We look for the biaxial strain in the (0001) plane that gives Cr7W6 (R-3m) a mean nearest-neighbour distance of 2.534 Å, within 0.001 Å, using PET-OMat-S calculations in UPET 0.3.1. The available runs cover -1.5, -0.75, 0, +0.75 and +1.5 % and nothing in between.

Starting from -1.5 %, the calculation gives 2.515 Å. It is known that stretching a crystal usually moves its atoms apart. With the current value too low, the search moves to -0.75 % and obtains 2.520 Å. The last two results, joined by a straight line, suggest about +1.35 %. At +1.5 %, the nearest setting on offer, the value is 2.534 Å. The value meets the target of 2.534 Å within the tolerance. The search is complete after three runs.